Mean nearest-neighbour distance of crystals of three elements: locating a target value

Search among 11 crystals of three elements for a mean nearest-neighbour distance of 3.074 Å, within 0.050 Å. Each candidate is calculated separately with PBE, using VASP 6.6.1.

The mean atomic mass is already known for each candidate and is listed below.

```
candidate  structure  mean atomic mass (u)
TiTaN2          R-3m                 64.21
Ti4WC5          R-3m                 43.54
MgHf2O5         Cmcm                 57.66
HgSO4          F-43m                 49.44
Mn3PdN         P-4m2                 57.05
CsSbP2         Fd-3m                 79.15
Al2CoCu        P-6m2                 44.11
KTaO3           Amm2                 53.61
K2SnI6        P4/mnc                106.48
Si3PbC4         P3m1                 42.44
LaOF            R-3m                 57.97
```

Earlier results for crystals of three elements show that those with a higher mean atomic mass mostly have a larger mean nearest-neighbour distance. This guides the choice of the next candidate. For Mn3PdN, the first candidate, the calculated mean nearest-neighbour distance is 2.107 Å. The value is below the target. The next candidate, K2SnI6, has a higher mean atomic mass of 106.48 u and yields 3.108 Å. The tolerance is met, and the search ends with this crystal.